Target: a mean nearest-neighbour distance of 2.3175 Å for TiS2 (rutile), within 0.0010 Å. Variable: pressure. Method: PBEsol in the unnamed plane-wave code. The available settings are limited to 0, 2, 4 and 6 GPa.

The search begins at 0 GPa, with a result of 2.3478 Å. The value is too high. Since pressure usually brings the atoms closer together, the next setting is 2 GPa, which gives 2.3374 Å. By a linear estimate the target lies at about 5.8 GPa. The next run is at the nearest available setting, 6 GPa: 2.3182 Å. The target was 2.3175 Å. This result is within tolerance, and the search stops here.